The question was at which share of O replaced by S the lattice parameter a of Sr2CuO3 (Immm) would come to 3.70 Å, with a tolerance of 0.03 Å. Calculations with vdW-DF-C09 in SIESTA 5.4.2 were used to answer it. Runs could be carried out only at 0, 33.3, 66.7 and 100 %.

A first run was made at 0 %. It gave 3.48 Å.

The opening run sat at one end of the range of settings, and its result was too low. That left settings on one side only, and the run at 33.3 % that followed gave 3.69 Å. The value fell within the tolerance around the target of 3.70 Å, which ended the search.